### Tuning the band gap of ZrO2 (I4_1/amd) by thickness of a film with (001) faces

Here we look for the thickness of a film with (001) faces at which the band gap of ZrO2 (I4_1/amd) equals 2.92 eV, within 0.02 eV, based on LDA calculations in CP2K. Each crystal structure had first been relaxed with PBE, and these calculations build on that. Runs are available only at the following settings: 5.4, 8.1, 10.8 and 13.5 Å.

The first run, at 5.4 Å, gives 3.34 eV. A first run at the edge of the range gave too high a value. There is nothing further out to try, so the search moves inward to 8.1 Å, which yields 3.07 eV. That moved in the right direction, though not far enough. The next run, at 13.5 Å, gives 2.91 eV. The result lies within the tolerance, and the search is finished.